Runs with PET-OMat-S in UPET were used to locate the strain along [001] under uniaxial stress at which the volume per atom of ZrZn2 (cubic Laves) equals 16.72 Å³ to within 0.01 Å³. Only -3, -2, -1 and 0 % are available as settings for the runs.

The first run is at 0 % and gives 16.95 Å³. So far the value is too high. The next setting follows from the fact that stretching a crystal usually gives it more volume, which points to -1 %. Its result is 16.87 Å³.

A linear estimate from the last two points puts the target near -2.9 %. The closest setting that can be run is -3 %, and it gives 16.72 Å³. This is close enough to 16.72 Å³, and the search ends after three runs.